### Searching over the pressure for a target minimum direct gap in CaSe (rock salt)

Using Elk with WC+SOC, we search for the pressure at which the minimum direct gap of CaSe (rock salt) equals 2.679 eV within 0.010 eV. The geometries come from an earlier relaxation with PBEsol. The runs are restricted to 0, 1.5, 3 and 6 GPa, and no other settings can be used.

The first run, at 0 GPa, gives 2.721 eV. At the extreme setting the value is too high. With no setting further out to try, the search has to continue on the opposite side, and 1.5 GPa is the next candidate. Its result is 2.673 eV. That is within the tolerance, so the search finishes after two runs. By interpolation between the runs, the setting for exactly 2.679 eV is about 1.31 GPa.